At which pressure does the lattice parameter a of Sn2TeSe (R-3m) reach 4.32 Å, within 0.01 Å? We answer this with PET-OMat-S calculations in UPET 0.3.1. The available settings are 0, 1.5, 3 and 6 GPa. Runs at any other setting are not possible.

The first run, at 0 GPa, gives 4.40 Å. The last run gives a value that is too high. The next setting follows from the fact that pressure usually shortens the lattice parameters. It is 1.5 GPa, and it gives 4.36 Å. By a straight line through the last two runs, the target lies near 3.0 GPa. The nearest setting is 3 GPa. It yields 4.32 Å. It is within the tolerance. So three runs were enough to reach the target.